Which of these 11 crystals of space group P-3m1 has a minimum direct gap of 7.00 eV, to within 0.07 eV? We work through them one at a time with HSE06 in VASP. The crystal structures were relaxed beforehand with PBE+D3(BJ), not with the method used for these values.

For every candidate we already know the mean atomic mass. It is listed below.

| candidate | mean atomic mass (u) |
|---|---|
| Hf2SnSe6 | 105.50 |
| Sc2Zn2S5 | 42.33 |
| Li2MgO2 | 14.04 |
| Sn3Se2S4 | 71.37 |
| SiSn3S8 | 53.39 |
| HfSnSe4 | 102.18 |
| HfZnAl2O6 | 39.38 |
| GaInTe2 | 109.94 |
| HfTiS4 | 59.10 |
| Hf2TiS6 | 66.36 |
| TiSn3Se6S2 | 78.50 |

Among crystals of space group P-3m1, a higher mean atomic mass mostly goes with a smaller minimum direct gap, according to earlier results. This tells us where to look first. We begin with HfSnSe4 and obtain 1.66 eV. Below target, so we go to Li2MgO2, whose mean atomic mass is lower at 14.04 u. Result: 6.97 eV. That is close enough to 7.00 eV, and this crystal is the one we were after.